# Search among crystals that contain calcium for a crystal with a prescribed shear modulus

The search concerned 16 crystals that contain calcium. A shear modulus of 107.99 GPa, with a tolerance of 2.00 GPa, was to be found, and the candidates were calculated one at a time at the SevenNet-0 level with SevenNet 0.13.0. The candidates are listed below together with their volume per atom, taken from earlier calculations.

| candidate | structure | volume per atom (Å³) |
|---|---|---|
| Ca2VMnO6 | P4/mmm | 11.3 |
| Ca3Ag3AsP2 | P-6 | 20.7 |
| Ca2ZrRuO6 | C2/m | 12.7 |
| Ca2Hg3Si | R-3m | 24.3 |
| SrCaGe2O6 | P4/mmm | 11.2 |
| CaYPS | P4/mmm | 23.0 |
| RbCaCO3F | P-6m2 | 15.7 |
| CaPt6B2 | P6/mmm | 16.8 |
| Ca2TiNbO6 | P4/mmm | 12.6 |
| CaMgGe | half-Heusler | 26.2 |
| Ca3Ag3As2P | P-62m | 21.3 |
| CaTa2O6 | P4_2/mnm | 13.0 |
| Ca3PbF8 | Pm-3m | 14.9 |
| Ca2NbSnO6 | P4/mmm | 13.5 |
| CaMg3Te8 | R-3 | 31.4 |
| Ca4OF6 | P4_2/nmc | 14.9 |

Among crystals that contain calcium, a larger volume per atom has mostly been found together with a lower shear modulus in earlier results. The choice of the next candidate is guided by this.

The first candidate was Ca2NbSnO6, for which a shear modulus of 58.76 GPa was obtained. The value falls short of the target. Accordingly, Ca2VMnO6, whose volume per atom is smaller at 11.3 Å³, was calculated next and yielded 62.64 GPa. Since the last result was too low, a candidate with a smaller volume per atom was taken. For SrCaGe2O6 (11.2 Å³), 108.50 GPa was obtained. This crystal meets the tolerance and is recorded as the result of the search, which required three runs.